### Tuning the band gap of AlBN2 (P-3m1) by pressure

We looked for the pressure at which the band gap of AlBN2 (P-3m1) comes to 1.42 eV, allowing a tolerance of 0.04 eV. Each run used PBE+D3(BJ) in GPAW 26.7.0. Bear in mind that we can only look at 0, 1.5, 3, 4.5 and 6 GPa, since those are the settings for which runs can be done here.

Starting from 0 GPa, the first result is 2.05 eV.

The first run sat at one end of the available settings and its value came out too high. That leaves only the settings on one side, so the next run uses 3 GPa, which gives 1.62 eV.

A straight line through the last two runs reaches the target at about 4.4 GPa. The nearest available setting is 4.5 GPa, which gives 1.42 eV.

That meets the target within the tolerance, which ends the search after three runs.